The target is a bulk modulus of 87.2 GPa, within 4.0 GPa, among 12 crystals of space group Cm. Each candidate's bulk modulus is calculated in turn with PBEsol in the unnamed code.

Below is the volume per atom of each candidate, taken from earlier calculations.

```
candidate      volume per atom (Å³)
Si2Ge                          20.9
Sc2Ge2Te4Se                    26.9
In7AsP6                        25.8
Na2Mg2SbP                      27.9
ScAl2InO6                      10.6
TaNbSb2                        20.7
AlGa2InSb2AsP                  26.2
MgCu2SiSe3S                    20.7
ZnHg3Te2Se2                    29.8
ZnHg3Se4                       27.1
ZnHg3Te2SeS                    28.8
Zn4TeSe2S                      22.9
```

Earlier results for crystals of space group Cm point to a rule that holds for most of them: a larger volume per atom goes with a lower bulk modulus. The candidates were picked on that basis.

1. I started with ZnHg3Te2SeS. Its bulk modulus comes out as 49.3 GPa.
2. The value is too low, so a smaller volume per atom is needed. Zn4TeSe2S, at 22.9 Å³, gives 62.8 GPa.
3. The linear estimate from the last two results is a volume per atom of about 12.2 Å³. The closest remaining candidate is ScAl2InO6, at 10.6 Å³, giving 174.2 GPa.
4. The result is above the target, so I took Si2Ge, with a larger volume per atom of 20.9 Å³. It gives 85.4 GPa.

So this crystal is the one that was wanted, and no further candidates need to be checked.